### The electron affinity of films that contain sulfur and the search for a target value

Goal: an electron affinity of 3.9 eV ± 0.1 eV among 15 films that contain sulfur. Candidates are calculated one by one (r2SCAN, VASP). Structures: relaxed with PBEsol before these calculations.

Each candidate's band gap, taken from earlier calculations, is listed below.

| candidate | crystal structure | film | band gap (eV) |
|---|---|---|---|
| Zn4TeS3(11-20) | P3m1 | 7.8 Å | 2.52 |
| MgZnSeS(11-20) | R3m | 8.0 Å | 3.03 |
| MgCdTeS(11-20) | R3m | 4.3 Å | 3.03 |
| Pb2SeS(110) | P4/mmm | 6.0 Å | 1.78 |
| MgCdSeS(11-20) | – | 8 Å, Se at the surface | 2.55 |
| CaS(001) | rock salt | 8.5 Å | 2.93 |
| Ga2CS(11-20) | R3m | 10.5 Å | 1.31 |
| NaBiS2(100) | Fdd2 | 9.9 Å | 1.06 |
| Ag2S(100) | Cmcm | 4.6 Å | 2.36 |
| ZrHfSO3(010) | – | 10 Å, S at the surface | 2.70 |
| KGdS2(11-20) | R-3m | 8.1 Å | 2.60 |
| Al2S3(0001) | R-3c | 10.9 Å | 1.76 |
| GeSnTeS(11-20) | R3m | 6.2 Å | 0.46 |
| CdPbSeS(11-20) | R3m | 8.0 Å | 1.89 |
| Cd5SeS4(100) | Imm2 | 4.2 Å | 2.45 |

The choice is guided by earlier results for films that contain sulfur: a larger band gap mostly means a smaller electron affinity.

First: GeSnTeS(11-20), giving 4.1 eV.

The result is too high. Ga2CS(11-20), with the larger band gap of 1.31 eV, follows and gives 3.9 eV.

The result meets 3.9 eV within the tolerance, and this crystal is the one looked for.